LaScSi2O7 (C2): volume per atom as a function of biaxial strain in the (010) plane

A search was made for the biaxial strain in the (010) plane that brought the volume per atom of LaScSi2O7 (C2) to 13.19 Å³, within 0.02 Å³, using calculations with PBE in VASP. Only the settings 0, +0.8, +1.6 and +2.4 % were accessible to the calculations.

Starting at 0 %, the calculation gave a value of 13.08 Å³.

The current value was too low, and because stretching a crystal usually gives it more volume, the search turned to the side this implied. At +1.6 % the result was 13.28 Å³.

A straight line through the last two results reached the target at about +0.88 %. The nearest available setting was +0.8 %, which gave 13.18 Å³.

This met the target of 13.19 Å³ within the tolerance, and no further runs were made.